The objective is to find, among 8 crystals of three elements, a crystal whose band gap is 2.0 eV within 0.1 eV. Each candidate is calculated separately with PBE in CP2K. The geometries were taken from an earlier relaxation with PBEsol. Known values of the mean atomic mass for the candidates are as follows.

```json
[
  {"candidate": "CsSbO2", "structure": "C2/c", "mean atomic mass (u)": 71.7},
  {"candidate": "ZnGeN2", "structure": "Pna2_1", "mean atomic mass (u)": 41.5},
  {"candidate": "Si14GeSn", "structure": "Cm", "mean atomic mass (u)": 36.5},
  {"candidate": "NiCu5Sn2", "structure": "Amm2", "mean atomic mass (u)": 76.7},
  {"candidate": "Cs3Bi7Se12", "structure": "Cm", "mean atomic mass (u)": 127.7},
  {"candidate": "SiGeO4", "structure": "P-6m2", "mean atomic mass (u)": 27.5},
  {"candidate": "Sc5In2N7", "structure": "I-4m2", "mean atomic mass (u)": 39.5},
  {"candidate": "GaTlBi2", "structure": "P4/mmm", "mean atomic mass (u)": 173.0}
]
```

Previous results for crystals of three elements suggest that a higher mean atomic mass is mostly accompanied by a smaller band gap. The next candidate is chosen on this basis. Starting with NiCu5Sn2, the calculation yields a band gap of 0.0 eV. With the result too low, a candidate with a lower mean atomic mass is selected, namely SiGeO4 at 27.5 u. It yields 3.9 eV. Using a linear estimate from the last two results, the target corresponds to a mean atomic mass of about 51.5 u. ZnGeN2 is closest with 41.5 u, and its calculation yields 2.0 eV. The search is therefore complete, with this crystal as the result after three runs.